This search covers 12 crystals of space group Imm2. The target Young's modulus is 96.3 GPa, with a tolerance of 7.0 GPa. One candidate at a time is calculated with PBEsol, using VASP 6.6.1.

The following table lists the mean nearest-neighbour distance of the candidates. Each value is taken from earlier calculations.

| candidate | mean nearest-neighbour distance (Å) |
|---|---|
| CuSi2P3 | 2.230 |
| B5SbAs2P2 | 2.042 |
| AlB2P3 | 2.033 |
| In3SbP2 | 2.589 |
| AlGa2AsP2 | 2.371 |
| Zn5Te2Se3 | 2.475 |
| AlNiCu | 2.481 |
| BaSrCa2Sb2O | 2.777 |
| Ga5As4P | 2.413 |
| Si9Ge | 2.356 |
| Ga2In3AsP4 | 2.455 |
| Zn2HgTe2Se | 2.588 |

Earlier results for crystals of space group Imm2 show a pattern. Those with a larger mean nearest-neighbour distance mostly have a lower Young's modulus. This guides our choice among them. The first crystal tried is Ga5As4P. The result is 112.1 GPa. The value lies above the target. So the next candidate should have a larger mean nearest-neighbour distance. We take Ga2In3AsP4, whose mean nearest-neighbour distance is 2.455 Å. The result is 94.4 GPa. This is within the tolerance of the target. This crystal is the one we were looking for.